I looked for the pressure at which LuAuGe (P6_3mc) has a lattice parameter c of 6.90 Å, within 0.02 Å. The runs used PBEsol in the unnamed code. The calculations can only be done at 0, 4, 8 and 12 GPa, so those are the values to pick from.

At 12 GPa, the result was 6.70 Å. The value is too low. From physics, pressure usually shortens the lattice parameters. So the next run uses 8 GPa. The result is 6.79 Å. A straight line through the last two runs reaches the target at about 3.1 GPa. The nearest available setting is 4 GPa. It gave 6.90 Å. This lies within the tolerance of the target. The search took three runs.

Here are all the runs, in the order I made them.

| pressure (GPa) | c (Å) |
|---|---|
| 12 | 6.70 |
| 8 | 6.79 |
| 4 | 6.90 |